A crystal with the target minimum direct gap among crystals of three elements

I want to find which of 11 crystals of three elements has a minimum direct gap of 1.30 eV, within 0.20 eV. I calculate the minimum direct gap one candidate at a time with r2SCAN in GPAW. I used structures relaxed with PBEsol as input for these calculations. Each candidate is listed with its mean atomic mass, known beforehand.

```
candidate  structure  mean atomic mass (u)
YTaO4          I-4m2                    56
RbTlO         P4/nmm                   102
YHF2          P4/mmm                    32
In2AsP           R3m                    84
AlGa2As3        Imm2                    65
MgSiN2         I-42d                    20
Cu2GeS3           Cc                    49
ZnIn2O4       spinel                    51
LiNbS2      P6_3/mmc                    41
NbBiO4          Cmmm                    61
RbKO          P4/nmm                    47
```

The choice is guided by earlier results for crystals of three elements, where a higher mean atomic mass has mostly come with a smaller minimum direct gap.

My first calculation is for YHF2. The result is 4.77 eV. The result is too high. Next is RbTlO, whose mean atomic mass is higher at 102 u, and it gives 1.21 eV. So this is the one, found after two runs.